# Finding the biaxial strain in the (100) plane that gives HfTiCN (P4/mmm) a target volume per atom

We run SIESTA 5.4.2 with PBE at several values of the biaxial strain in the (100) plane until the volume per atom of HfTiCN (P4/mmm) lies within 0.020 Å³ of 11.092 Å³. Runs are possible only at -2.4, -1.6, -0.8 and 0 %, and the search therefore stays within this set.

At 0 %, the first calculation yields 11.226 Å³.

So far the value is too high. We know that stretching a crystal usually gives it more volume. The next run therefore uses -1.6 % and returns 10.967 Å³.

From a linear estimate through the last two points, the target lies at about -0.83 %. At the nearest setting, -0.8 %, we find 11.096 Å³.

The result meets the target of 11.092 Å³ within the tolerance, so the search stops here.

The table below lists all runs described above, in the order in which we make them.

| strain (%) | volume per atom (Å³) |
|---|---|
| 0 | 11.226 |
| -1.6 | 10.967 |
| -0.8 | 11.096 |